**Pressure needed for the target density of Al2PN (P-6m2)**

The task is to find the pressure giving Al2PN (P-6m2) a density of 2.49 g/cm³, to within 0.01 g/cm³. Runs are done with PET-MAD-S 1.6+D3(BJ) in UPET. Runs are possible only at 0, 2, 4 and 6 GPa.

We start at 4 GPa and obtain 2.67 g/cm³. The value so far is too high. Since pressure raises the density, the next run used 0 GPa, which gave 2.48 g/cm³. 2.48 g/cm³ at 0 GPa meets the target of 2.49 g/cm³. Total: two runs. Exactly 2.49 g/cm³ would follow at about 0.21 GPa, interpolating between the runs.